Target: a lattice parameter a of 4.18 Å for Pb5SeS4 (I4/mmm), tolerance 0.01 Å. Variable: pressure. Calculations: r2SCAN in VASP. Calculations can be carried out for 0, 1.5, 3, 4.5 and 6 GPa only, and at no other setting.

The search starts at 0 GPa, which gives 4.24 Å.
The current value is too high. Since pressure usually shortens the lattice parameters, the next run uses 3 GPa. It gives 4.18 Å.
The target of 4.18 Å is met within tolerance, and the search stops here.